## Matching a target minimum optical phonon frequency within crystals of space group P4/nmm

Sought is a crystal among 13 crystals of space group P4/nmm whose minimum optical phonon frequency lies within 3.0 cm⁻¹ of 152.9 cm⁻¹. Calculations use r2SCAN in VASP 6.6.1, one candidate after another. From earlier calculations, the candidates have the volumes per atom shown in the table.

| candidate | volume per atom (Å³) |
|---|---|
| SrMgSi | 25.80 |
| KMgBi | 33.57 |
| ZrSiS | 17.10 |
| LaTeCl | 28.77 |
| BaCdPF | 22.50 |
| LaClO | 19.58 |
| NbSiAs | 16.17 |
| Al2GaN3 | 8.63 |
| KMgAs | 26.72 |
| BaCdSbF | 26.07 |
| BaCdAsF | 23.45 |
| ScAg | 20.38 |
| KMgSb | 31.95 |

For crystals of space group P4/nmm, earlier results suggest that a larger volume per atom mostly comes with a lower minimum optical phonon frequency. The candidates are picked with this in mind.

The search begins with BaCdAsF, which gives 56.6 cm⁻¹.

That is too low, so a crystal with a smaller volume per atom comes next: Al2GaN3, with a volume per atom of 8.63 Å³. It gives 152.7 cm⁻¹.

This is the crystal that was looked for, so the search ends here.